**Locating the biaxial strain in the (0001) plane that yields a desired density for ZrTiS4 (P-3m1)**

We determine the biaxial strain in the (0001) plane at which ZrTiS4 (P-3m1) attains a density of 3.86 g/cm³ to within 0.01 g/cm³, using PBE+D3(BJ) in VASP 6.6.1. The accessible settings are restricted to -2.4, -1.2, 0, +1.2 and +2.4 %.

Starting from 0 %, the calculation gives 3.71 g/cm³. -1.2 % is chosen next because the value is too low and stretching a crystal usually lowers its density. This run gives 3.78 g/cm³. From a straight line through the last two runs, the target lies near -2.6 %. Running at the nearest setting, -2.4 %, yields 3.86 g/cm³. The result is close enough to the target of 3.86 g/cm³, so no further runs are needed.